## Identifying a crystal with a specified maximum zone-centre phonon frequency without LO shift among crystals of space group P2/m

The aim is to find which of 13 crystals of space group P2/m has a maximum zone-centre phonon frequency without LO shift of 679.88 cm⁻¹, within 20.00 cm⁻¹. The maximum zone-centre phonon frequency without LO shift is calculated for one candidate at a time with MACE-MPA-0 in MACE.

For each candidate, the mean nearest-neighbour distance is already known from earlier calculations and is shown in the table.

```
candidate   mean nearest-neighbour distance (Å)
GaIn3Cu4O8                               1.9312
TiV2WO8                                  1.9618
TiMo3N4                                  2.1528
AlGaCu2O4                                1.8967
ZrTa2NbN4                                2.2171
ZrTi7N8                                  2.1196
HfPtP2Cl2                                2.4027
ZnCu7                                    2.5709
TiPtP2Cl2                                2.3403
ZrPtP2Cl2                                2.4202
Mg4SiSnO8                                1.9591
CoCu2Pt                                  2.6075
Al3In3Ni4                                2.4714
```

Among crystals of space group P2/m, a larger mean nearest-neighbour distance has mostly gone together with a lower maximum zone-centre phonon frequency without LO shift in earlier results, and the choice was made accordingly. For the first candidate, ZrTa2NbN4, the result is 484.48 cm⁻¹. The result is too low, so a crystal with a smaller mean nearest-neighbour distance is chosen next: Mg4SiSnO8, with 1.9591 Å. It gives 772.48 cm⁻¹. A straight line through the last two results puts the target at a mean nearest-neighbour distance of about 2.0421 Å. Of the crystals left, ZrTi7N8 comes nearest, at 2.1196 Å, and gives 591.28 cm⁻¹. From the last two results, a linear estimate gives roughly 2.0411 Å for the mean nearest-neighbour distance. The candidate left that comes nearest is TiV2WO8 (1.9618 Å). It gives 677.19 cm⁻¹. The search ends here, as this crystal fits the target. In total, four runs were made.